Here are 14 crystals that contain silver. We want one whose density comes to 5.3 g/cm³, within 0.2 g/cm³. Candidates are calculated one after another with r2SCAN in GPAW.

Before any calculation, the mean atomic mass of every candidate is at hand:

| candidate | mean atomic mass (u) |
|---|---|
| LiAg2Ge (Heusler) | 73.8 |
| InAg (CsCl type) | 111.3 |
| BaAgF3 (cubic perovskite) | 60.4 |
| In2AgAu (P3m1) | 133.6 |
| YTaCu8Ag2 (R3m) | 82.8 |
| AgCl (rock salt) | 71.7 |
| AgCl (CsCl type) | 71.7 |
| In12CuAg2Au (Pmm2) | 115.9 |
| Ti3Ag (Pm-3n) | 62.9 |
| KAgI2 (P-3m1) | 100.2 |
| AgAu2Sn (Pmm2) | 155.1 |
| AlAg (Pm) | 67.4 |
| RbAgO (I4/mmm) | 69.8 |
| LiAg (CsCl type) | 57.4 |

Past calculations on crystals that contain silver point to a trend. A higher mean atomic mass mostly comes with a higher density. This guides the choice of candidates.

1. Starting with LiAg2Ge, we get 7.6 g/cm³.
2. That is too high, so the next candidate should have a lower mean atomic mass. The choice is BaAgF3, whose mean atomic mass is 60.4 u. It gives 5.4 g/cm³.

The result falls within the tolerance. This is the crystal the search set out to find.